We want to know at which biaxial strain in the (0001) plane the density of TiAl (WC type) comes to 3.916 g/cm³, allowing 0.010 g/cm³ either way. MACE-MPA-0 calculations in MACE will tell us. Keep in mind that runs exist for -3, -2, -1 and 0 % only.

Starting at −3 %, we obtain 3.939 g/cm³. So far the value is too high. Since stretching a crystal usually lowers its density, the next run uses −2 %, which gives 3.881 g/cm³. The search ends without a match. The target of 3.916 g/cm³ lies between the results for −3 % and −2 %, which are neighbours among the available settings, and both miss the tolerance. Of the two, −3 % comes closest with 3.939 g/cm³. Drawing a straight line between them puts the target at about −2.6 %.